To determine at which biaxial strain in the (0001) plane the mean nearest-neighbour distance of MgMn4S6 (R-3) comes to 2.3524 Å (within 0.0020 Å), we performed a series of PBEsol calculations with VASP 6.6.1. Runs can be carried out only at -3.6, -2.4, -1.2 and 0 %, with no intermediate settings.

The first run, at 0 %, gives 2.3594 Å. It is known that stretching a crystal usually moves its atoms apart. As the value reached so far is too high, the search moves to the side this points to, where -2.4 % gives 2.3350 Å. A straight line through the last two runs reaches the target at about -0.7 %. The nearest available setting is -1.2 %, which gives 2.3478 Å. No available setting reproduces 2.3524 Å within the tolerance. The results for the neighbouring settings -1.2 % and 0 % enclose the target, and the one for -1.2 %, 2.3478 Å, comes closest. Interpolating linearly between them places the target at about -0.7 %.